A wanted longitudinal speed of sound within a set of crystals of space group Pm

Using UPET with PET-OMat-S, we calculate the longitudinal speed of sound of one candidate at a time until one of the 13 crystals of space group Pm comes within 0.080 km/s of 4.834 km/s. The mean atomic mass of all candidates is known beforehand and is given in the table.

| candidate | mean atomic mass (u) |
|---|---|
| Fe2NiPtB4 | 51.09 |
| AlGa3In2N6 | 45.82 |
| RhRu3W2Mo2 | 120.71 |
| Nb3Ir3Si2GeSn | 110.29 |
| Al2GaInSb3As | 84.84 |
| VNi3Si3Ge | 47.99 |
| Ni2Pt2SiGe3 | 94.19 |
| SiGeSn4N8 | 49.12 |
| Ga3In3SbP5 | 69.19 |
| Pd2PtIrSi4 | 89.06 |
| Ge3PbTe2SeS | 98.92 |
| Ni2IrSi2Ge | 73.07 |
| AlGa2TlP4 | 61.84 |

For crystals of space group Pm, earlier results give a useful rule: the mean atomic mass and the longitudinal speed of sound mostly move in opposite directions, so a higher mean atomic mass points to a lower longitudinal speed of sound. We let this guide the search.

For Ge3PbTe2SeS, our first candidate, the calculation gives 2.928 km/s. Since we are below the target, we move to a lower mean atomic mass. The candidate is VNi3Si3Ge (47.99 u), and it gives 5.806 km/s. From the last two results, a straight line suggests a mean atomic mass of roughly 65.19 u. Among the candidates still open, AlGa2TlP4 is closest with 61.84 u. It gives 5.171 km/s. Drawing a straight line through the two latest results, we expect the target at a mean atomic mass of about 69.19 u. We take Ga3In3SbP5, at 69.19 u, and obtain 4.750 km/s. After four runs, the search ends without a match. The results so far, together with the rule that guided the search, place the wanted crystal at a mean atomic mass between 61.84 u and 69.19 u, but none of the untried candidates falls in that range. The closest result was that of Ga3In3SbP5, at 4.750 km/s.